Among 11 crystals of three elements, the aim is an effective electron mass of 0.099 mₑ within 0.020 mₑ. Candidates are calculated one after another with AM05 in SIESTA 5.4.2.

For each candidate, earlier calculations provide the minimum direct gap:

| candidate | minimum direct gap (eV) |
|---|---|
| GaBN2 (P-4m2) | 3.59 |
| CaTiO3 (Amm2) | 2.77 |
| NaPF6 (Fm-3m) | 7.17 |
| Zn5Hg3S8 (P3m1) | 0.68 |
| AlGa2N3 (Cm) | 2.59 |
| ScAgO2 (P6_3/mmc) | 2.59 |
| B4PN3 (P-43m) | 1.48 |
| Al2In3P5 (I-4m2) | 1.30 |
| AgPbI3 (Cmcm) | 1.81 |
| Zn6Se5S (P3m1) | 1.62 |
| ZnPbTe2 (R3m) | 1.53 |

For crystals of three elements, earlier results point to a trend: a larger minimum direct gap mostly comes with a larger effective electron mass. The choice of candidates follows it.

Starting with B4PN3, the calculation gives 0.337 mₑ. With the value above the target, Zn5Hg3S8 is tried next for its smaller minimum direct gap of 0.68 eV. The result is 0.104 mₑ. The target of 0.099 mₑ is met within the tolerance by this crystal, and no further candidates are needed.